Which of 12 crystals that contain oxygen has a density of 5.19 g/cm³, within 0.10 g/cm³? I calculate the density with r2SCAN in the unnamed code, one candidate at a time.

The mean atomic mass is known for all candidates. The table below shows it.

```
candidate,mean atomic mass (u)
AlBiO3 (cubic perovskite),56.8
ZrTiPb2O6 (Cm),64.9
Cs2Ag2SiGeO6 (C2),56.5
La3LuO6 (Cm),68.8
SrAl2SnO6 (I-42m),35.6
NbBO4 (I4_1/amd),28.0
ZnSnO2 (R-3m),54.0
TiSiO4 (R3m),23.3
RuO2 (rutile),44.4
Ba3ZnN2O (P4/mmm),74.5
SnO2 (Pbca),50.2
BaSrRu2O6 (Amm2),52.3
```

Among crystals that contain oxygen, earlier results show that a higher mean atomic mass mostly comes with a higher density. So I use the mean atomic mass to decide which candidate to try.

I start with SnO2. The calculation gives 6.61 g/cm³. Too high. The next candidate should have a lower mean atomic mass, so I pick SrAl2SnO6 (35.6 u), which gives 5.73 g/cm³. The last two results, joined by a straight line, point to a mean atomic mass of about 26.6 u. I pick NbBO4, the nearest remaining candidate with 28.0 u, which gives 5.23 g/cm³. With this result I have found the crystal I was looking for.